Question: which of 8 crystals that contain manganese reaches an effective electron mass of 0.53 mₑ, to within 0.09 mₑ? Candidates are run one after another with r2SCAN in the unnamed plane-wave code. The structures used here come from an earlier relaxation with PBEsol. The band gap of every candidate is already known from earlier calculations:

```
candidate  structure  band gap (eV)
MgMnSeS          R3m          1.032
TiMnO4        Pmn2_1          1.784
Sr2MnTeO6       I4/m          0.320
MnNiF4          Cmmm          1.708
MnCdTeSe          Cm          1.014
Sr2MnGeO6      P-3m1          2.430
MnCd2SiO6      Fm-3m          0.903
MnCdSe2           Cm          1.533
```

Earlier results for crystals that contain manganese show that those with a larger band gap mostly have a larger effective electron mass. This helps decide which candidate to try next. Starting with MnCdTeSe, we get 0.17 mₑ. Too low. We move to a larger band gap and try MgMnSeS (1.032 eV), which gives 0.56 mₑ. This is the crystal the search was after, found after two runs.